Among 11 crystals that contain phosphorus, one is to be found whose density equals 7.127 g/cm³ within a tolerance of 0.100 g/cm³. The candidates are calculated one after another, with r2SCAN in VASP.

Below, each candidate is listed together with its known mean atomic mass.

```
candidate       structure  mean atomic mass (u)
Al3InAsP3            Pmm2                  45.5
InP              P4_2/mnm                  72.9
Al2GaAsP2              Cm                  43.4
AlGa2In3P6             Cm                  58.1
Ca2Cu6P5           I4/mmm                  47.4
Zn2PF               P-6m2                  45.2
Al2PN                  Cm                  24.7
Al5Ga3In4As6P6         P1                  59.9
ZnSnAsP                Cc                  72.5
CuPbPF             P4/mmm                  80.2
CoPtAsP              Pmm2                  90.0
```

The selection is guided by earlier results for crystals that contain phosphorus, in which a higher mean atomic mass mostly accompanies a higher density.

A first calculation is made for Ca2Cu6P5, giving 5.255 g/cm³. This is too low, so a crystal with a higher mean atomic mass is taken next: Al5Ga3In4As6P6, whose mean atomic mass is 59.9 u. It gives 4.276 g/cm³. The rule of thumb is not followed by Al5Ga3In4As6P6, whose result lies further from the target. Factors other than the mean atomic mass must therefore play a part, and the search is continued. As the result is too low, CoPtAsP is taken next, its mean atomic mass of 90.0 u being higher. The calculation gives 10.165 g/cm³. From a linear estimate based on the last two results, the target should be met at a mean atomic mass near 74.5 u. The closest candidate left is InP, with 72.9 u, for which 4.464 g/cm³ is obtained. A straight-line estimate gives a mean atomic mass of approximately 80.9 u for the target. Of the candidates left, CuPbPF lies nearest, at 80.2 u, and a value of 7.063 g/cm³ is found. The crystal sought has thus been found, after five runs.